Point defects in crystals that contain germanium: selection of a crystal with a given maximum gap near the Fermi level

This search concerns 13 point defects in crystals that contain germanium, of which one with a maximum gap near the Fermi level within 0.060 eV of 1.600 eV is to be found. Each candidate is evaluated separately in GPAW with PBEsol.

For each candidate, the distance to the site's neighbours has been obtained in earlier calculations. These values are listed here.

| candidate | crystal structure | defect | mean distance to neighbours (Å) |
|---|---|---|---|
| SiGe | Cm | C-doped, cell of 32 atoms | 2.012 |
| Si5Ge2 | R3m | As-doped, cell of 42 atoms | 2.442 |
| GeS | Pnma | As-doped, cell of 32 atoms | 2.537 |
| Si4Ge5Sn | Cm | Bi-doped, cell of 30 atoms | 2.728 |
| SiGe2 | C2/m | Al-doped, +0.5% biaxial strain in the (001) plane, cell of 36 atoms | 2.453 |
| Ge3SnO8 | Cmmm | N-doped, cell of 24 atoms | 1.963 |
| Ge3TeSeS | P3m1 | Bi-doped, cell of 24 atoms | 2.774 |
| Ge3N4 | P6_3/m | C-doped, cell of 28 atoms | 1.908 |
| SiGe5N8 | Pm | S-doped, cell of 28 atoms | 2.226 |
| GeO2 | P3_121 | 5.56% N | 1.851 |
| Be2SiGeAs4 | I-4 | S-doped, cell of 32 atoms | 2.295 |
| SiGeO4 | Cmmm | B-doped, cell of 24 atoms | 1.973 |
| Si3GeSn | Cm | Sb-doped, cell of 30 atoms | 2.598 |

Among point defects in crystals that contain germanium, a larger distance to the site's neighbours has mostly been found together with a smaller maximum gap near the Fermi level in earlier results, and the search is guided accordingly. Starting with Sb-doped Si3GeSn, a value of 0.445 eV was obtained. Being below the target, the result points to a smaller distance to the site's neighbours. For C-doped SiGe (distance to the site's neighbours 2.012 Å), the calculation gave 0.339 eV. The value obtained for C-doped SiGe runs counter to the rule of thumb, indicating that the distance to the site's neighbours is not all that matters. The search is therefore continued. As the last result is too low, GeO2 with 5.56% N, with a smaller distance to the site's neighbours (1.851 Å), was calculated next and gave 1.575 eV. The value falls within the tolerance, so the search was stopped at this crystal.